Using PET-MAD-S 1.6 in UPET, I searched for the share of Cd replaced by Mg at which Cd (hcp) has a mean nearest-neighbour distance of 2.9491 Å, with a tolerance of 0.0100 Å. Because the available runs cover just 0, 50, 83.3 and 100 %, the question can only be answered to the resolution of these settings.

A first run was made at 100 %, and the result is 3.1749 Å. The first run used the setting at one end of the available range, and the value it gave was too high. This meant that only the settings on one side of it were left to try, so the next run used 50 %, which gave 3.0049 Å. This is closer but still short of the target, so I moved further in the same direction to 0 %, which gives 2.9460 Å. This is close enough to 2.9491 Å to meet the tolerance, and so the search ended.